### A search among crystals of space group Pmmm for a chosen Fermi velocity

Which of 10 crystals of space group Pmmm has a Fermi velocity of 4.385 ×10⁵ m/s, within 0.080 ×10⁵ m/s? To find out, I calculated the Fermi velocity of the candidates one at a time with LDA in the unnamed code.

Earlier calculations provide the volume per atom for all of the candidates, which I list here.

| candidate | volume per atom (Å³) |
|---|---|
| MnCoNiPt | 11.478 |
| MnInNiRh | 13.724 |
| Mn2CoRu | 11.225 |
| NiCuPdSb | 13.743 |
| Mn2CoPd | 11.647 |
| NiCuPdSn | 13.537 |
| FeCoNiPt | 11.547 |
| CoNiCuPt | 11.561 |
| MnGaNiRh | 12.262 |
| MnAlNiRh | 12.216 |

Earlier results for crystals of space group Pmmm show that those with a larger volume per atom mostly have a higher Fermi velocity. I used this to guide the choice of candidates.

The search began with NiCuPdSb, which gave 4.579 ×10⁵ m/s. As the value was too high, I moved to NiCuPdSn, whose volume per atom of 13.537 Å³ is smaller. It gave 6.062 ×10⁵ m/s. The value for NiCuPdSn departed from the target rather than approaching it. The volume per atom therefore cannot be all that matters, but the search continued. As the value was too high, I moved to MnAlNiRh, whose volume per atom of 12.216 Å³ is smaller. It gave 4.371 ×10⁵ m/s. This is the crystal sought. The search took three runs in total.